## Selecting a crystal from crystals of space group C2/m that contain oxygen by its density

The aim is to find, among 9 crystals of space group C2/m that contain oxygen, a crystal with a density of 4.9 g/cm³, accepted within 0.1 g/cm³. Each candidate is calculated separately with PET-MAD-S 1.6, using UPET. The mean atomic mass of each candidate is already known and is listed below.

```
candidate      mean atomic mass (u)
W2S3O3                         64.0
WSi2GeO8                       36.7
WPb2O5                         84.8
MoPb2O5                        73.8
AlGaO3                         28.9
ZnSnO3                         46.4
Na2AlCoO4                      24.5
CrPb2O5                        68.3
ZrHfSi2Ge4O16                  36.3
```

Among crystals of space group C2/m that contain oxygen, a higher mean atomic mass has mostly gone with a higher density in earlier results. This trend guides the choice of candidates.

1. The first calculation is for MoPb2O5. Its density comes out as 7.0 g/cm³.
2. The result is above the target. The search therefore moves to a crystal with a lower mean atomic mass, ZrHfSi2Ge4O16 (36.3 u), which gives 6.2 g/cm³.
3. The last result exceeds the target, so Na2AlCoO4 is calculated next, with a lower mean atomic mass of 24.5 u. It gives 4.4 g/cm³.
4. By a straight line through the two latest results, the target lies near a mean atomic mass of 27.8 u. So next is AlGaO3, at 28.9 u: 4.9 g/cm³.

That meets the target of 4.9 g/cm³ within the tolerance, and the search stops after four runs.